## Screening crystals of 5 elements for a target band gap

Goal: find which of 11 crystals of 5 elements has a band gap of 2.185 eV, within 0.200 eV. The band gap is calculated for one candidate at a time with B3LYP in VASP 6.6.1. These calculations use structures previously relaxed with r2SCAN.

Each candidate is listed with its mean atomic mass, which is already known.

```
candidate,structure,mean atomic mass (u)
BaSrZrTiO6,F-43m,46.0
AlGaIn4As3P3,Cm,72.8
Al4In2SbAs3P2,Cm,62.2
AlIn5SbAs3P2,Cm,84.1
AlGaIn3AsP4,Cm,64.0
LaTiAlPbO6,F-43m,51.7
BaSrTaAlO6,F-43m,52.9
Sc2NbPb4BiO12,Pmm2,70.6
Mg3Sc2Al3InO12,Cm,26.2
LaTiAlSnO6,F-43m,42.8
LuScTaNbO8,P2,51.8
```

For crystals of 5 elements, earlier calculations found a smaller band gap mostly where the mean atomic mass is higher. The next candidate is picked on that basis.

Starting with LaTiAlSnO6: 3.508 eV. The value lies above the target. A higher mean atomic mass is called for, and LuScTaNbO8, at 51.8 u, gives 5.604 eV. LuScTaNbO8 breaks the rule of thumb: its result lies further from the target. The mean atomic mass does not settle everything, and the search continues. Since the value is too high, AlGaIn4As3P3 is tried next for its higher mean atomic mass of 72.8 u. It gives 1.369 eV. A linear estimate from the last two results points to a mean atomic mass near 68.8 u. The closest remaining candidate is Sc2NbPb4BiO12, at 70.6 u, which gives 2.231 eV. Close enough to 2.185 eV, so this crystal is the one looked for.